### Finding the biaxial strain in the (001) plane that gives ZnCdCu4Sn2S8 (C2) the wanted minimum direct gap

Which biaxial strain in the (001) plane gives ZnCdCu4Sn2S8 (C2) a minimum direct gap of 1.301 eV, within 0.002 eV? Calculations with HSEsol in VASP 6.6.1 settle this. The crystal structures used here are relaxed beforehand with HSE06. Only -2, -1, 0, +1 and +2 % are available as settings for the runs.

The first run, at −1 %, gives 1.296 eV. The value is too low. With only one run we cannot tell the direction, so a second run at 0 % follows and gives 1.282 eV. Since that step goes the wrong way, we try −2 %, on the other side, which gives 1.300 eV. That is close enough to the target of 1.301 eV, and the search ends.